At what shear strain between [100] and [001] does the band gap of Ba3Zr2HfO9 (Cmmm) come to 3.170 eV, within 0.008 eV? Calculations with PBEsol in VASP 6.6.1 answer this. The available settings are limited to 0, +1.2, +2.4 and +3.6 %.

We start at 0 % and get 3.218 eV.

The first run already used a setting at one end of the range, and its result came out too high. That leaves only the settings on one side, so the next run uses +1.2 %, which gives 3.167 eV. This lies within the tolerance around the target of 3.170 eV, and the search stops after two runs.